For Cu (fcc), I determine with PBEsol calculations in VASP the pressure at which the change in volume per atom comes to −2.487 % within 0.100 %. The settings available to me were 1.5, 3, 4.5 and 6 GPa, and I have no results in between.

At 1.5 GPa, the first calculation yields −0.884 %. I began at an extreme of the setting range and obtained a value above the target. That left settings on one side only, and I continued with 3 GPa, which yielded −1.730 %. From a linear estimate based on the last two runs, I expect the target near 4.3 GPa. I run the closest available setting, 4.5 GPa, and obtain −2.538 %. The result agrees with −2.487 % within the tolerance, which concluded the search. In total I made three runs.